The question is: what thickness of a film with (11-20) faces brings the mean nearest-neighbour distance of SnPbSe2 (R-3m) to 2.8529 Å, to within 0.0030 Å? The calculations use PBE in the unnamed plane-wave code. Runs can be done at 4.3, 8.7, 13 and 17.3 Å, and at no other setting.

At 8.7 Å, the first run gives 2.8161 Å.

Too low. A single run does not say which way to change the setting, so the next run is at 4.3 Å. It gives 2.7929 Å.

The result moved away from the target. So we go to the other side, to 13 Å, and get 2.8357 Å.

Continuing in the same direction, we run at 17.3 Å. The result is 2.8526 Å.

No further runs are needed, because this value is within the tolerance. In total, the search took four runs.